## A survey of films that contain silicon for a target minimum direct gap

There are 9 films that contain silicon to choose from, and the aim is a minimum direct gap of 3.845 eV, within 0.100 eV. Each candidate's minimum direct gap is computed separately at the r2SCAN+D3(BJ)-ATM level in the unnamed code.

The table below lists the mean nearest-neighbour distance of each candidate, taken from calculations carried out previously.

| candidate | crystal structure | film | mean nearest-neighbour distance (Å) |
|---|---|---|---|
| SiGeO4(010) | P2_1/c | 6.6 Å | 1.75 |
| Si2GeSnC2(11-20) | P3m1 | 7.1 Å | 1.96 |
| ThSiO4(110) | I4_1/amd | 7.6 Å | 1.75 |
| ZrSiO4(001) | – | 13 Å, O at the surface | 1.73 |
| SiGeN2O(001) | P2_1 | 14.4 Å | 1.69 |
| Zr5Si5Se4O16(001) | – | 13 Å, Se at the surface | 1.81 |
| HfSiO4(110) | I4_1/amd | 9.3 Å | 1.71 |
| Zr5Si5S4O16(001) | – | 13 Å, S at the surface | 1.79 |
| Al2SiGeO7(010) | Cm | 7.8 Å | 1.71 |

Which candidate to try is decided with reference to films that contain silicon, for which earlier work shows that a larger mean nearest-neighbour distance is mostly accompanied by a smaller minimum direct gap.

1. The first candidate is HfSiO4(110), whose minimum direct gap comes out at 5.080 eV.
2. This is too high, so a crystal with a larger mean nearest-neighbour distance is taken next: SiGeO4(010), whose mean nearest-neighbour distance is 1.75 Å. It gives 3.853 eV.

This is the crystal that was looked for, and no further candidates need be examined.